Searching crystals that contain zirconium for a given formation energy

Target: a formation energy of -1.27 eV/atom, within 0.09 eV/atom. Candidates: 10 crystals that contain zirconium. Method: PBE in GPAW, one calculation at a time. Known beforehand: the mean atomic mass of every candidate.

```
candidate           mean atomic mass (u)
Zr2HF (P-4m2)                       50.6
ZrHfCo4Si4 (Cmmm)                   61.8
ZrVN2 (Pmmm)                        42.5
ZrGe (Cmcm)                         81.9
ZrV2 (cubic Laves)                  64.4
ZrSi3O8 (Fmm2)                      25.3
Zr2TiNiSi4 (Pm)                     50.2
Zr2CrSi6 (C222)                     44.8
Zr2Hf2H7O (Cmm2)                    46.9
ZrTiO2 (P321)                       42.8
```

The choice rests on earlier results for crystals that contain zirconium. In these, the mean atomic mass and the formation energy mostly rise together. ZrSi3O8 is calculated first. It gives -2.81 eV/atom. The result is below the target. So the next pick is Zr2HF, with a higher mean atomic mass of 50.6 u. It gives -1.19 eV/atom. The tolerance is met, so this is the crystal we wanted.